Among 12 crystals that contain cadmium, we seek one whose formation energy is -0.1776 eV/atom, to within 0.0200 eV/atom. Runs in GPAW with rSCAN give the formation energy candidate by candidate.

From earlier calculations, the candidates have the following mean nearest-neighbour distances:

| candidate | structure | mean nearest-neighbour distance (Å) |
|---|---|---|
| CdSe | zinc blende | 2.6512 |
| Cd3Te2Se | P3m1 | 2.7415 |
| CdSe | wurtzite | 2.6506 |
| CdPbTe2 | P3m1 | 2.9065 |
| CdO | rock salt | 2.3507 |
| CdHgS2 | P3m1 | 2.5507 |
| LuCdSn | half-Heusler | 2.9414 |
| Cd2Pt | antifluorite | 2.7597 |
| CdPbS2 | P3m1 | 2.6103 |
| CdSe | rock salt | 2.8397 |
| CdSe | NiAs type | 2.8523 |
| Cd4H5F3 | P-43m | 2.2265 |

Earlier results for crystals that contain cadmium show a trend: the mean nearest-neighbour distances and formation energies mostly rise together. This trend steers the choice of the next candidate. For CdSe (rock salt), the first candidate, the calculation gives -0.6381 eV/atom. The value is too low. Next comes CdPbTe2, with a larger mean nearest-neighbour distance of 2.9065 Å, and it gives -0.3910 eV/atom. The result stays under the target. The next candidate, LuCdSn, has a larger mean nearest-neighbour distance (2.9414 Å) and gives -0.1674 eV/atom. This crystal is the one the search looks for, and the search ends after three runs.